## Finding the pressure at which NbWMo (P3m1) reaches a set lattice parameter c

Goal: a lattice parameter c of 2.782 Å for NbWMo (P3m1), within 0.001 Å, by adjusting the pressure. All runs use PET-OMat-S in UPET. In this workflow I am limited to the settings 0, 2, 4 and 6 GPa.

The first run, at 6 GPa, gives 2.768 Å. At this point the result was too low. It is known that pressure usually shortens the lattice parameters, so the next run used 4 GPa and gave 2.775 Å. The straight line through the last two results crosses the target at about 2.0 GPa. At the nearest setting, 2 GPa, I get 2.782 Å. This result is close enough to the target of 2.782 Å, and I end the search after three runs.